At which pressure does the lattice parameter a of AlAs (zinc blende) come to 5.5516 Å, within a tolerance of 0.0070 Å? To answer this, a series of PBEsol calculations was run in GPAW 26.7.0. Calculations are available only at 0, 2, 4 and 6 GPa, so the answer can be given only in terms of these settings.

The first run, at 4 GPa, gives 5.5914 Å.

The value obtained so far is too high, and since pressure usually shortens the lattice parameters, the next run was placed at 6 GPa, which gave 5.5514 Å. With this value inside the tolerance, the search is complete, having taken two runs in total.